Our question concerns MgO (rock salt): which pressure yields a mean nearest-neighbour distance of 2.0831 Å within 0.0020 Å? We proceed by running PBE+D3 calculations in Quantum ESPRESSO. Calculations are available only at 0, 3, 6 and 9 GPa, so the answer has to be one of these settings.

We begin at 0 GPa and obtain 2.1084 Å. With the value too high, the relevant fact is that pressure usually brings the atoms closer together. Accordingly the next run uses 6 GPa, giving 2.0838 Å. The result is therefore acceptable and no further runs are needed.